### Which of the crystals that contain oxygen has the longitudinal speed of sound we want?

The search here runs through 12 crystals that contain oxygen, looking for a longitudinal speed of sound of 7.5 km/s within 0.1 km/s. Each candidate is calculated in turn with SevenNet-0, using SevenNet. Each candidate comes with a known mean atomic mass, shown in the following table.

```
candidate	mean atomic mass (u)
Pb3BPO3 (P6_3/mmc)	88.9
CaZn2O3 (P3m1)	36.5
HfZn2SiO6 (P2_1/c)	43.3
ScTiAl2O6 (R3)	24.3
MgMnO3 (R-3)	25.4
Y4TiNi3O12 (P-1)	38.6
Zr2NO (R-3m)	53.1
GeSnO4 (Pmmm)	42.6
GaInCu2O4 (Imm2)	47.0
Li2CoGeO4 (P2/m)	26.2
CaTiO2F2 (R3m)	26.3
ScTaO4 (Pc)	48.3
```

Earlier results for crystals that contain oxygen show that those with a higher mean atomic mass mostly have a lower longitudinal speed of sound, which helps guide the choice.

1. First up is Pb3BPO3, with a result of 3.3 km/s.
2. Since the value is below the target, CaTiO2F2 follows, its mean atomic mass of 26.3 u being lower. It returns 6.6 km/s.
3. Below the target, then. Next in line is ScTiAl2O6, chosen for its lower mean atomic mass of 24.3 u, and it gives 8.5 km/s.
4. Above the target, then. Next in line is Li2CoGeO4, chosen for its higher mean atomic mass of 26.2 u, and it gives 5.9 km/s.
5. To bring the value up, a crystal with a lower mean atomic mass is chosen: MgMnO3, at 25.4 u. It gives 7.5 km/s.

That matches the target of 7.5 km/s, so this crystal is the one sought.